The aim of this search is to find the pressure at which the density of Tl3AsSe2S (Cm) reaches 8.421 g/cm³, within 0.080 g/cm³. Each setting is checked by a calculation with PBEsol in VASP 6.6.1. Runs are possible only at the following settings: 0, 2, 4 and 8 GPa.

At 0 GPa, the starting point, the result is 7.687 g/cm³.

It is known that pressure raises the density. With the value so far too low, the workflow continues on the side this indicates and calculates 4 GPa, which yields 8.604 g/cm³.

The target lies between the results at 0 GPa and 4 GPa, so the next run is at 2 GPa, between the two. It gives 8.214 g/cm³.

No available setting meets the tolerance. The target of 8.421 g/cm³ lies between the results of the neighbouring settings 2 GPa and 4 GPa, but both miss it by too much. Of the two, 4 GPa comes closest with 8.604 g/cm³, and linear interpolation places the target at roughly 3.1 GPa.